The question is which of 9 crystals of two elements has a density of 6.9 g/cm³, within 0.3 g/cm³. The density is calculated for one candidate at a time, with MACE-MPA-0 in MACE 0.3.16. Before the search, the mean atomic mass is known for all candidates. Here are the values.

```json
[
  {"candidate": "TcW3 (Pm-3n)", "mean atomic mass (u)": 162.1},
  {"candidate": "Nb2Al (P6_3/mmc)", "mean atomic mass (u)": 70.9},
  {"candidate": "Pd3Ru (Cu3Au type)", "mean atomic mass (u)": 105.1},
  {"candidate": "MnRu3 (P6_3/mmc)", "mean atomic mass (u)": 89.5},
  {"candidate": "NbV (CsCl type)", "mean atomic mass (u)": 71.9},
  {"candidate": "AlAs (Pa-3)", "mean atomic mass (u)": 51.0},
  {"candidate": "TiAg (I4_1/amd)", "mean atomic mass (u)": 77.9},
  {"candidate": "NbRh (P4/mmm)", "mean atomic mass (u)": 97.9},
  {"candidate": "Ta3Al (R-3m)", "mean atomic mass (u)": 142.5}
]
```

Among crystals of two elements, a higher mean atomic mass mostly goes with a higher density. Earlier results show this. We use it to choose the next candidate. TcW3 is the first candidate. It gives a density of 17.5 g/cm³. The value is too high. We therefore choose a crystal with a lower mean atomic mass. That crystal is Nb2Al, with 70.9 u. It gives 6.9 g/cm³. This crystal meets the target within the tolerance. No further candidates are needed.